This entry tracks the search for the pressure that brings the density of Cd (hcp) to 9.630 g/cm³, within 0.030 g/cm³, using LDA calculations in CP2K. We only have calculations at 0, 2, 4 and 6 GPa, so those are the settings to choose from.

At 0 GPa, the first result is 9.134 g/cm³. The value so far is too low. Since pressure raises the density, the next setting to try is 4 GPa, which gives 9.617 g/cm³. This lands within the tolerance around the target of 9.630 g/cm³, so no further runs are needed.